Which of the crystals of three elements has the isotopically pure lattice thermal conductivity at 300 K we want

The goal is to find, among 10 crystals of three elements, one with an isotopically pure lattice thermal conductivity at 300 K of 10.6 W/(m K) to within 1.0 W/(m K). We compute the isotopically pure lattice thermal conductivity at 300 K candidate by candidate, using PET-OMat-S in UPET.

The table below lists the transverse speed of sound of each candidate, known from earlier calculations.

```
candidate     structure  transverse speed of sound (km/s)
Ga3Sb2P            Imm2                             2.568
Ba2PBr             R-3m                             1.874
Ga3B2P5             R3m                             4.107
Ga2InSb3           Imm2                             2.097
Cd4SeS3           P-43m                             1.902
Al2InP3            P3m1                             3.542
Al2Se2S            Imm2                             2.298
B2SbP             P-4m2                             4.539
Al3P2N             Imm2                             4.682
TiPdGe     half-Heusler                             2.788
```

Here is what guides the choice: among crystals of three elements, a higher transverse speed of sound mostly goes with a higher isotopically pure lattice thermal conductivity at 300 K, going by earlier results.

The search opens with Ba2PBr, with an isotopically pure lattice thermal conductivity at 300 K of 1.5 W/(m K).

Below the target. Next is Ga2InSb3, whose transverse speed of sound is higher at 2.097 km/s, giving 10.5 W/(m K).

Here we have it: this crystal is the one we wanted.